**Finding a wanted surface energy among films with (010) faces**

I used PET-OMAD-S+D3(BJ) in UPET to find which of 11 films with (010) faces reaches a surface energy of 0.946 J/m². The tolerance was 0.060 J/m², and each run covered one candidate.

Each candidate's mean nearest-neighbour distance is known from earlier calculations, as follows:

```
candidate         crystal structure    film  mean nearest-neighbour distance (Å)
Sb4Te3Se3(010)                 C2/m   6.2 Å                                2.752
Bi3SbTe4Se2(010)                 Cm   8.6 Å                                2.802
Al2GaInN4(010)                   Cm   8.1 Å                                1.887
ZnGeN2(010)                  P2_1/c   6.4 Å                                1.836
Na2In3AgS6(010)                C2/m   5.7 Å                                2.545
AlAgSeS(010)                     Cc  12.2 Å                                2.328
TaVO5(010)                   P2_1/m   9.3 Å                                1.786
ScAlIn2N4(010)                   Cm   8.5 Å                                1.963
ZnCd3Se4(010)                    Cm  10.5 Å                                2.498
AlBN2(010)                   Pmc2_1  15.0 Å                                1.649
Al5InP6(010)                     Cm   5.9 Å                                2.345
```

Among films with (010) faces, a larger mean nearest-neighbour distance mostly goes with a lower surface energy. That is what earlier results show. It guided my choice here.

The search began with Sb4Te3Se3(010). That gives 0.758 J/m². The result is below the target. I moved to a crystal with a smaller mean nearest-neighbour distance, Na2In3AgS6(010) with 2.545 Å. It comes out at 0.917 J/m². This is the one. The search among the crystals stops here.